The volume per atom of AlCuO2 (P6_3/mmc) was to be brought to 10.511 Å³, within 0.060 Å³, by choice of the share of Al replaced by Ga. The runs used SevenNet-l3i5 in SevenNet. The set of settings was fixed in advance at 0, 25, 50, 75 and 100 %, so runs could be made at these values only.

The first run, at 100 %, gave 11.350 Å³. With the first run already at the end of the available settings and its result too high, only one side was left to search. The run at 75 % followed and gave 11.062 Å³. A straight line through the last two runs reached the target at about 27 %. The nearest setting available, 25 %, gave 10.486 Å³. This met the target of 10.511 Å³: at 25 %, the value was 10.486 Å³, after three runs.